Finding the pressure that gives TiH2 (fluorite) a chosen volume per atom

Let's find the pressure at which the volume per atom of TiH2 (fluorite) hits 7.02 Å³, within 0.01 Å³. We use VASP with PBE for each run. Keep in mind that runs are possible only at 0, 2, 4 and 6 GPa, and at no other setting.

We begin at 0 GPa, which gives 7.21 Å³.

Here the physics tells us where to go: pressure lowers the volume per atom. Our value is too high, so we step to 2 GPa and get 7.11 Å³.

The linear estimate from the last two runs is about 3.8 GPa. We take 4 GPa, the nearest setting we have, which gives 7.02 Å³.

That falls within the tolerance, so we are done.